We calculate the volume per atom of Ag2PdO2 (Immm) with MACE-MPA-0 in MACE at several values of the biaxial strain in the (001) plane, and stop when it reaches 14.544 Å³ within 0.020 Å³. At present the workflow accepts just the settings 0, +1.2, +2.4 and +3.6 %.

Our first run uses 0 % and returns 14.398 Å³. The result so far is too low. Since stretching a crystal usually gives it more volume, the search moves to +2.4 %, which gives 14.611 Å³. A linear estimate from the last two runs puts the target near +1.6 %. We run the nearest available setting, +1.2 %, and get 14.500 Å³. The results for the neighbouring settings +1.2 % and +2.4 % straddle 14.544 Å³, and neither is close enough. The search settles on +1.2 %, the closer of the two, with 14.500 Å³. A linear fit between them reaches the target at about +1.7 %.